Among 8 crystals of space group P2/m, I looked for one with a product of resistivity and mean free path of 5.3 ×10⁻¹⁶ Ω m² within 0.2 ×10⁻¹⁶ Ω m², calculating the product of resistivity and mean free path with PBE in VASP 6.6.1 for one candidate at a time. The Fermi velocity of every candidate is known from earlier calculations and is given in the following table.

```
candidate  mean Fermi velocity (×10⁵ m/s)
TaW3                                 7.51
TaWMo2                               7.36
AgW3                                 3.70
TiTaMo2                              3.86
TaNbMo2                              5.87
CoCu2Pt                              2.84
MnFe2Ni                              2.25
CoNi2Pt                              2.51
```

For crystals of space group P2/m, previous results indicate that the product of resistivity and mean free path is mostly larger when the Fermi velocity is higher. This guided my selection.

I began with TaW3 and found a product of resistivity and mean free path of 10.8 ×10⁻¹⁶ Ω m².

This is too high, so I turned to a crystal with a lower Fermi velocity: CoNi2Pt, whose Fermi velocity is 2.51 ×10⁵ m/s. It gave 6.3 ×10⁻¹⁶ Ω m².

That is too high. Moving to a lower Fermi velocity, I calculated MnFe2Ni, whose Fermi velocity is 2.25 ×10⁵ m/s, and found 5.3 ×10⁻¹⁶ Ω m².

With 5.3 ×10⁻¹⁶ Ω m², MnFe2Ni lies within the tolerance of the target. The search took three runs.